## Searching films with (11-20) faces for a target ionisation energy

Which of 9 films with (11-20) faces has an ionisation energy of 5.9 eV, within 0.1 eV? We answer this by calculating one candidate at a time with PBEsol in VASP.

Previous calculations provide the band gap of all candidates, and we summarise them in the table that follows.

| candidate | crystal structure | film | band gap (eV) |
|---|---|---|---|
| Zn2CdSeS2(11-20) | P3m1 | 7.9 Å | 1.901 |
| Ga2InSb3(11-20) | P3m1 | 4.4 Å | 0.981 |
| SiGe2Sn3(11-20) | P3m1 | 8.6 Å, H-capped | 0.742 |
| Cd2AsCl(11-20) | P3m1 | 6.6 Å | 0.982 |
| La2LuYO6(11-20) | P3m1 | 3.8 Å | 2.910 |
| BN(11-20) | wurtzite | 12.7 Å | 3.938 |
| Al3Sb2As(11-20) | P3m1 | 10.6 Å | 0.489 |
| Ge3Sn(11-20) | R3m | 8.3 Å, H-capped | 0.709 |
| GaAuTe2(11-20) | R3m | 4.4 Å | 1.458 |

Previous results for films with (11-20) faces suggest a rule we can use here: a larger band gap mostly comes with a higher ionisation energy. We pick candidates accordingly.

The first calculation, for Ga2InSb3(11-20), gives 4.8 eV.

We are below the target and go to a larger band gap: the calculation for Zn2CdSeS2(11-20), with a band gap of 1.901 eV, yields 5.9 eV.

That meets the target of 5.9 eV, so the search stops with this crystal.